## SrPd2As2 (I4/mmm): finding the pressure that gives a chosen density

This search looks for the pressure that brings the density of SrPd2As2 (I4/mmm) to 8.2 g/cm³, with a tolerance of 0.1 g/cm³, using PET-MAD-S 1.6 calculations run in UPET 0.3.1. The calculations are restricted to the following settings: 0, 2, 4 and 8 GPa.

Starting at 0 GPa, we obtain 7.5 g/cm³. With the value too low, the choice of the next setting follows from the fact that pressure raises the density. Accordingly, 2 GPa is tried next, and it yields 7.7 g/cm³. From a straight line through the latest two values, the target falls at roughly 7.0 GPa. Running the nearest setting, 8 GPa, gives 8.2 g/cm³. Since this matches the target of 8.2 g/cm³ within the tolerance, no further runs are needed.